Selection by band gap from crystals that contain gallium

Target: band gap of 1.632 eV (tolerance 0.100 eV). Candidates: 16 crystals that contain gallium. Method: GLLB-SC, GPAW 26.7.0, one candidate per run. Crystal structures were relaxed with r2SCAN before these calculations.

The following table lists the known mean atomic mass of each candidate.

\begin{tabular}{lrr}
\hline
candidate & structure & mean atomic mass (u) \\
\hline
AlGaO3 & R3c & 28.9 \\
Ga2O3 & Pbcn & 37.5 \\
Ga2InP3 & P3m1 & 57.9 \\
NaGaTe2 & I-42d & 87.0 \\
GaInS3 & R3c & 56.1 \\
HfAlGaMoO8 & Cm & 41.6 \\
AlGa2In2As5 & Cm & 77.1 \\
Ga4As3F3 & Cm & 56.1 \\
Ga3As2P & I-4m2 & 65.0 \\
GaAlN2 & Pca2\_1 & 31.2 \\
SrGa2Te4 & Cccm & 105.4 \\
Al2Ga3As5 & Imm2 & 63.8 \\
Ga2Se3 & Pnma & 75.3 \\
AlGa2P3 & I-4m2 & 43.2 \\
GaAl3As4 & P-43m & 56.3 \\
Al5GaP6 & Cm & 32.5 \\
\hline
\end{tabular}

For crystals that contain gallium, earlier results indicate that the band gap is mostly smaller where the mean atomic mass is higher. Candidates are selected accordingly.

The first candidate is Ga2InP3. Its band gap is 1.812 eV. Since the value is above the target, Al2Ga3As5 is chosen for its higher mean atomic mass (63.8 u). Result: 1.821 eV. Al2Ga3As5 does not follow the rule of thumb: its result lies further from the target. Mean atomic mass alone does not determine the outcome. Since the value is above the target, Ga3As2P is chosen for its higher mean atomic mass (65.0 u). Result: 1.575 eV. The crystal sought has been found, after three runs.